# Finding a target volume per atom among crystals that contain antimony

Which of 10 crystals that contain antimony has a volume per atom of 16.450 Å³, within 0.700 Å³? We calculate the volume per atom for one candidate at a time with PBE in VASP 6.6.1. For all candidates, the mean atomic mass is available beforehand, as listed below.

| candidate | mean atomic mass (u) |
|---|---|
| Zr10NiSnSb4 (I422) | 98.54 |
| Al2GaIn2Sb5 (R3m) | 96.21 |
| TmSb (rock salt) | 145.34 |
| BaNbSbO6 (P312) | 49.78 |
| NaAg4Sb2 (R-3m) | 99.71 |
| MnPtSb (half-Heusler) | 123.93 |
| K2NaAu3Sb2 (R-3m) | 116.95 |
| AlInSbAs (P3m1) | 84.62 |
| ScMn2SbO6 (Fm-3m) | 37.26 |
| Li2VSbO6 (P4/m) | 28.26 |

The choice follows a trend in earlier results for crystals that contain antimony: where the mean atomic mass is higher, the volume per atom is mostly larger as well.

The search begins with ScMn2SbO6. Its volume per atom comes out at 12.691 Å³. To bring the result up toward the target, we choose a higher mean atomic mass: BaNbSbO6 with 49.78 u, giving 16.327 Å³. This crystal matches the target of 16.450 Å³, so no further candidate is needed.